I want the volume per atom of LuFe6Si3Ge3 (P-6m2) to come to 13.29 Å³, within 0.01 Å³, and I search for the strain along [0001] under uniaxial stress that achieves this with SevenNet-l3i5 calculations in SevenNet 0.13.0. For this exercise, runs are possible at 0, +0.8, +1.6 and +2.4 % only.

I begin with 0 %, which yields 13.16 Å³. The value so far is too low. Since stretching a crystal usually gives it more volume, I know which side to search on, and I try +0.8 % next. It gives 13.23 Å³. By a straight line through the two most recent points, the target lies at about +1.49 %. At +1.6 %, the closest setting I can use, I get 13.29 Å³. Close enough: the search finishes here, after three runs in total.